We seek, among 9 crystals of space group P3m1 that contain sulfur, a crystal whose Young's modulus is 49.88 GPa to within 2.00 GPa. Each candidate is calculated in turn using rVV10 in the unnamed plane-wave code.

The table lists the mean nearest-neighbour distance of every candidate, taken from earlier calculations.

| candidate | mean nearest-neighbour distance (Å) |
|---|---|
| W3MoSe2S6 | 2.462 |
| W4Te3Se3S2 | 2.601 |
| WSnSe2S2 | 2.594 |
| Ga3InS4 | 2.424 |
| TaW3Se2S6 | 2.478 |
| ZrTiSe2S2 | 2.564 |
| Sn4SeS7 | 2.637 |
| In4TeSeS2 | 2.689 |
| Zr2TeSe2S | 2.731 |

Earlier results for crystals of space group P3m1 that contain sulfur show that those with a larger mean nearest-neighbour distance mostly have a lower Young's modulus. This guides the choice of the next candidate.

The first candidate is WSnSe2S2. Its Young's modulus comes out as 58.85 GPa. The result exceeds the target. We therefore choose Sn4SeS7, whose mean nearest-neighbour distance is larger (2.637 Å), and obtain 50.98 GPa. This crystal is the one sought, and the search ends.